# Screening of crystals that contain phosphorus for a target value of band gap

Among 8 crystals that contain phosphorus, a crystal with a band gap of 0.84 eV ± 0.04 eV is sought. Candidates are calculated one after another using Quantum ESPRESSO 7.5 at the PBE+D3 level.

Values of formation energy from earlier calculations are given for all candidates in the following table.

\begin{tabular}{lrr}
\hline
candidate & structure & formation energy (eV/atom) \\
\hline
K2AuP & Cmcm & -0.446 \\
RbInPbP2 & P-4m2 & -0.076 \\
AlInP2 & R3m & -0.419 \\
AlSbP2 & R3m & -0.078 \\
RbCaInP2 & P-4m2 & -0.594 \\
GaBPN & P-6m2 & -0.100 \\
AlGaInP3 & P3m1 & -0.420 \\
Na2AuP & Cmcm & -0.440 \\
\hline
\end{tabular}

In earlier results for crystals that contain phosphorus, the formation energy and the band gap mostly move in opposite directions: a higher formation energy goes with a smaller band gap. This trend is used in selecting the next candidate.

Starting with AlSbP2, a value of 0.00 eV was obtained. To bring the value up, the next pick had a lower formation energy. It was AlInP2, whose formation energy was -0.419 eV/atom, and the result was 1.38 eV. As the last result is too high, GaBPN, with a higher formation energy (-0.100 eV/atom), was calculated next and gave 0.82 eV. With this result inside the tolerance, the search among the crystals was concluded after three runs.